Finding the biaxial strain in the (010) plane that gives Sr2SnS4 (Ama2) the wanted density

The density of Sr2SnS4 (Ama2) should come to 3.73 g/cm³, within 0.01 g/cm³. I searched for the biaxial strain in the (010) plane that does this, using MACE-MPA-0 in MACE 0.3.16. We can only run it at -2.4, -1.2, 0, +1.2 and +2.4 %.

I began with a run at 0 %. It came out at 3.63 g/cm³.
The value is too low. From physics, stretching a crystal usually lowers its density. So the next run uses −1.2 %. The result is 3.68 g/cm³.
A straight line through the two latest results hits the target near −2.4 %. The nearest setting is −2.4 %, and there the result was 3.73 g/cm³.
This lies within the tolerance of the target. The search took three runs.

For reference, this is the full list of runs in the order they were done.

| strain (%) | density (g/cm³) |
|---|---|
| 0 | 3.63 |
| −1.2 | 3.68 |
| −2.4 | 3.73 |